We want the density of CaZrO3 (cubic perovskite) to be 4.37 g/cm³, within 0.01 g/cm³. The question is which pressure gives this. Calculations with PBEsol in Quantum ESPRESSO 7.5 answer it. The runs can be done at 0, 1.5, 3 and 4.5 GPa. No other settings are possible.

We start at 0 GPa. The result is 4.34 g/cm³.

The value so far is too low. We know that pressure raises the density. So the next setting is 1.5 GPa, on the side this points to. It gives 4.37 g/cm³. This meets the target of 4.37 g/cm³ within the tolerance. The search took two runs.